Ge2SiN4 (P2_1/m): setting the volume per atom by means of the strain along [001] under uniaxial stress

The question is at which strain along [001] under uniaxial stress the volume per atom of Ge2SiN4 (P2_1/m) reaches 11.706 Å³, within 0.010 Å³. Calculations with PET-MAD-S 1.6 in UPET 0.3.1 provide the answer. Calculations are available only at 0, +1, +2 and +3 %, so the search is confined to these settings.

The first calculation, at 0 %, gives 11.627 Å³. Because stretching a crystal usually gives it more volume, a result that is too low points to the side of the range where +1 % lies, and the run at that setting gave 11.679 Å³. The previous step fell short of the target, so the setting was taken further, to +2 %, where the value is 11.729 Å³. Between +1 % and +2 %, two adjacent settings among those available, the result passes through the target of 11.706 Å³ without either one falling within the tolerance. Of these, +2 % is closer, at 11.729 Å³, and linear interpolation suggests the target would be met at about +1.5 %.